This search looks for the pressure that brings the band gap of MoTeO6 (P4/mbm) to 0.421 eV, to within 0.020 eV, using LDA in VASP 6.6.1. All values refer to crystal structures that were relaxed beforehand with r2SCAN. Because runs can only be performed at 0, 5, 10, 15 and 20 GPa, the question comes down to choosing among these settings.

At 0 GPa, the opening run comes out at 0.274 eV.

The search began at the edge of the range, where the result turned out too low. That narrowed the options to settings on one side only, and the following run, with 5 GPa, gives 0.425 eV. The result sits close enough to the target to count as a hit, and the search finishes after two runs.